### Screening films that contain indium for a target surface energy

The search covers 15 films that contain indium and stops at one whose surface energy is 0.586 J/m², within 0.020 J/m². Calculations use PBEsol in VASP, one candidate per run.

The table below collects the mean nearest-neighbour distance of all candidates, as obtained in earlier calculations.

```json
[
  {"candidate": "In5As4P(100)", "crystal structure": "I-4m2", "film": "6.4 Å", "mean nearest-neighbour distance (Å)": 2.605},
  {"candidate": "Al2Ga2InP5(11-20)", "crystal structure": "R3m", "film": "3.9 Å", "mean nearest-neighbour distance (Å)": 2.312},
  {"candidate": "Al2Ga2InAs5(11-20)", "crystal structure": "R3m", "film": "6.1 Å", "mean nearest-neighbour distance (Å)": 2.464},
  {"candidate": "InP(10-10)", "crystal structure": "wurtzite", "film": "10.8 Å", "mean nearest-neighbour distance (Å)": 2.506},
  {"candidate": "In2PN(11-20)", "crystal structure": "R3m", "film": "3.8 Å", "mean nearest-neighbour distance (Å)": 2.174},
  {"candidate": "GaIn2Sb2As(11-20)", "crystal structure": "P3m1", "film": "6.6 Å", "mean nearest-neighbour distance (Å)": 2.645},
  {"candidate": "InBr(010)", "crystal structure": "Cmcm", "film": "18.1 Å", "mean nearest-neighbour distance (Å)": 2.981},
  {"candidate": "GaIn2SbAs2(010)", "crystal structure": "Imm2", "film": "19.3 Å", "mean nearest-neighbour distance (Å)": 2.550},
  {"candidate": "AlIn2Sb2N(100)", "crystal structure": "I-4m2", "film": "6.2 Å", "mean nearest-neighbour distance (Å)": 2.424},
  {"candidate": "Al2In3As4N(010)", "crystal structure": "R3m", "film": "8.1 Å", "mean nearest-neighbour distance (Å)": 2.381},
  {"candidate": "Zr2InC(11-20)", "crystal structure": "P6_3/mmc", "film": "5.0 Å", "mean nearest-neighbour distance (Å)": 2.406},
  {"candidate": "In3TeSeS(11-20)", "crystal structure": "P3m1", "film": "6.2 Å", "mean nearest-neighbour distance (Å)": 2.720},
  {"candidate": "In3Sb2As(100)", "crystal structure": "I-4m2", "film": "6.8 Å", "mean nearest-neighbour distance (Å)": 2.737},
  {"candidate": "In3As2P(100)", "crystal structure": "Imm2", "film": "4.3 Å", "mean nearest-neighbour distance (Å)": 2.531},
  {"candidate": "In2AuSn2(010)", "crystal structure": "Fmm2", "film": "4.9 Å", "mean nearest-neighbour distance (Å)": 2.966}
]
```

In films that contain indium, the surface energy is mostly lower when the mean nearest-neighbour distance is larger, as earlier results show. The search uses this trend to pick candidates.

For In3As2P(100), the first candidate, the result is 0.487 J/m².

With the value too low, Al2Ga2InAs5(11-20) follows, with a smaller mean nearest-neighbour distance of 2.464 Å. It yields 0.715 J/m².

From the last two results, a linear estimate puts the target at about 2.502 Å in mean nearest-neighbour distance. Among those left, InP(10-10) is nearest at 2.506 Å, and its result is 0.591 J/m².

This crystal is the one that was looked for, and the search ends after three runs.